At which pressure does the lattice parameter b of Al3Cu2Rh (Fmm2) reach 9.1030 Å, within 0.0400 Å? We answer this with r2SCAN calculations in VASP. Runs are only possible at the following settings: 0, 2.5, 5 and 10 GPa.

A first calculation at 2.5 GPa yields 9.1967 Å. It is well established that pressure usually shortens the lattice parameters. With the current value too high, the sensible next choice is 10 GPa, and it yields 8.2173 Å. With the target bracketed by 2.5 GPa and 10 GPa, a run at 5 GPa is the natural next step, and it gives 9.0966 Å. This is close enough to the target of 9.1030 Å, within the tolerance, and the search ends after three runs.